## Minimum direct gap as a selection criterion for crystals that contain iodine

From a set of 8 crystals that contain iodine, a crystal with a minimum direct gap of 3.764 eV is sought, with a tolerance of 0.100 eV. The minimum direct gap is computed for one candidate at a time using PW91 in GPAW 26.7.0.

Earlier calculations provide the volume per atom for every candidate, as summarised in the following table.

```
candidate  structure  volume per atom (Å³)
Cs4I3Br        Im-3m                48.552
NaI        rock salt                34.739
KI         CsCl type                40.628
LiNiIO6         P312                11.635
RbI        CsCl type                44.915
CsI        CsCl type                50.481
Cs2SnI6        Fm-3m                48.132
TlI        CsCl type                38.707
```

Previous calculations on crystals that contain iodine show a tendency for the minimum direct gap to be larger when the volume per atom is larger. This tendency informs the choice of the next candidate.

1. The first calculation is carried out for KI and yields a minimum direct gap of 3.627 eV.
2. Since the result falls short of the target, the next candidate should have a larger volume per atom. RbI, at 44.915 Å³, is selected and yields 3.593 eV.
3. The calculation for RbI moves the result away from the target. Since this contradicts the rule of thumb, the volume per atom cannot be the only relevant factor. The search proceeds with the remaining candidates. As the result is too low, a candidate with a larger volume per atom is taken next. For Cs2SnI6 (48.132 Å³), the calculation gives 0.215 eV.
4. The outcome for Cs2SnI6 runs against the rule of thumb, as it moves away from the target. The volume per atom is therefore not a complete guide, and further candidates are considered. Since the result falls short of the target, the next candidate should have a larger volume per atom. CsI, at 50.481 Å³, is selected and yields 3.801 eV.

With this result the search is complete after four runs. The crystal matches 3.764 eV within the tolerance.